Runs with PBEsol in VASP are used to find the biaxial strain in the (001) plane at which La4SeSO4 (P2/m) reaches a density of 6.09 g/cm³. A deviation of up to 0.01 g/cm³ is accepted. We can run at 0, +1.2, +2.4 and +3.6 %. No other settings are possible.

First run: at 0 %, the value is 6.17 g/cm³.

The value so far is too high. We know that stretching a crystal usually lowers its density. This points to +2.4 % as the next setting. It gives 6.01 g/cm³.

Drawing a straight line through the last two results gives about +1.2 %. The nearest setting we can use is +1.2 %. There the value is 6.09 g/cm³.

This is within the tolerance of the target, 6.09 g/cm³. The search ends here, after three runs.